This page records a search for the biaxial strain in the (10-10) plane that brings the density of Mg (hcp) to 1.776 g/cm³ (tolerance 0.004 g/cm³), using PBEsol as implemented in Quantum ESPRESSO. Calculations are available only at 0, +1.5, +3 and +4.5 %.

A first calculation at 0 % gives a value of 1.798 g/cm³.

So far the value is too high. It is known that stretching a crystal usually lowers its density. The search therefore continues with +3 %, and the result is 1.743 g/cm³.

A straight line through the last two runs reaches the target at about +1.2 %. The nearest available setting, +1.5 %, gives 1.777 g/cm³.

The result is within the tolerance, so no further runs are needed. The search required three runs in total.